## Finding the strain along [110] under uniaxial stress that gives MgO (rock salt) a desired maximum zone-centre phonon frequency without LO shift

Here the question is at which strain along [110] under uniaxial stress the maximum zone-centre phonon frequency without LO shift of MgO (rock salt) comes to 407 cm⁻¹ (within 2 cm⁻¹). Calculations with rigid-ion Morse in LAMMPS provide the answer. Runs are available at 0, +1.2, +2.4 and +3.6 % and at no other settings.

The first run, at +2.4 %, gives 394 cm⁻¹.

The result is below the target, but from one run the direction to take is unclear. A run at +3.6 % gives 407 cm⁻¹. The result falls within the tolerance, so this setting is the one we keep.